Among 14 crystals of space group Pm, which one has a maximum zone-centre phonon frequency without LO shift of 288.96 cm⁻¹, to within 20.00 cm⁻¹? Each candidate is calculated in turn with PET-OMat-S, using UPET.

From previous calculations we already know the bulk modulus of each candidate. These values are collected in the following table.

```
candidate      bulk modulus (GPa)
Zn3Ga2Pt3                     122
Sb2Te2Se                       13
NiPt2RuSi4                    179
Ni3PtGe4                      132
CoNiPdPt                      166
Fe9NiPdPt                     142
La2ScAlO6                      89
Ni2PtIrSi2Ge2                 160
IrRu3Si4                      219
ZnCu3Se3S                      67
Ta2WMoP4                      176
Ta2WCN2                       311
Ta3CrCN3                      324
ZrTi2TaSi4                    155
```

Earlier results for crystals of space group Pm show that those with a higher bulk modulus mostly have a higher maximum zone-centre phonon frequency without LO shift, and we use this to guide the choice.

1. The first candidate is Ni3PtGe4, whose maximum zone-centre phonon frequency without LO shift comes out at 266.20 cm⁻¹.
2. The result is below the target, so we move to a crystal with a higher bulk modulus. We choose Fe9NiPdPt (142 GPa), which gives 280.32 cm⁻¹.

The target of 288.96 cm⁻¹ is met within the tolerance, so this is the crystal we wanted.